The question is which strain along [001] under uniaxial stress brings the band gap of SiGeO4 (P-42_1m) to 4.10 eV, within 0.01 eV. It is answered by LAK calculations carried out with VASP. Runs are available at 0, +0.5, +1 and +1.5 % and at no intermediate or further settings.

At +1 %, the first calculation gives 4.03 eV. The first value is under the target. To find which way to go, 0 % is tried next, which gives 4.15 eV.

Drawing a straight line through the last two points puts the target near +0.42 %. The run at +0.5 %, the nearest available setting, gives 4.09 eV. Since this is close enough to 4.10 eV, the search is complete.

All runs described above are summarised in the following table in chronological order.

| strain (%) | band gap (eV) |
|---|---|
| 1 | 4.03 |
| 0 | 4.15 |
| 0.5 | 4.09 |